Which of these 16 crystals with the Heusler structure has a mean nearest-neighbour distance of 2.43 Å, within 0.03 Å? I calculate the mean nearest-neighbour distance one candidate at a time, with PET-OMat-S in UPET 0.3.1. The mean atomic mass is known in advance for all candidates:

```
candidate  mean atomic mass (u)
InNi2Ag                   85.02
LiIn2Pd                   85.75
Li2GaSb                   51.34
CrCo2Si                   49.49
TiCo2Sn                   71.11
Ta2GaMo                  131.89
MnNi2Sn                   72.76
NbAlRu2                   80.51
Eu2AlHg                  132.87
NbCo2Ag                   79.66
ZrFe2Sn                   80.41
CaCdPt2                  135.66
NaSrIn2                   85.06
TiMn2Mo                   63.42
FeRu2Sn                   94.17
VOs2Si                   114.87
```

Earlier results for crystals with the Heusler structure show that those with a higher mean atomic mass mostly have a larger mean nearest-neighbour distance. I use this to choose candidates.

Starting with InNi2Ag: 2.67 Å.

That is above the target. Next is TiMn2Mo, with a lower mean atomic mass of 63.42 u. Result: 2.58 Å.

The result is above the target, so the next pick has a lower mean atomic mass. That is CrCo2Si, with 49.49 u, and it gives 2.44 Å.

So this is the one, and I stop here.